**Finding the pressure that sets the mean nearest-neighbour distance of TaRuS4 (P2_1/c)**

Which pressure gives TaRuS4 (P2_1/c) a mean nearest-neighbour distance of 2.33 Å, within 0.01 Å? Runs with PBE in CP2K 2026.2 are used to find it. Runs are available only at 0, 5, 10 and 15 GPa.

The search starts at 0 GPa. The result is 2.39 Å. The last result was too high. The next setting was chosen on the side indicated by a known effect. That effect is that pressure usually brings the atoms closer together. With 5 GPa, the value is 2.37 Å. A linear estimate from the last two runs puts the target near 15.0 GPa. The closest setting is 15 GPa, which gives 2.33 Å. This is within the tolerance of the target, so the search stops.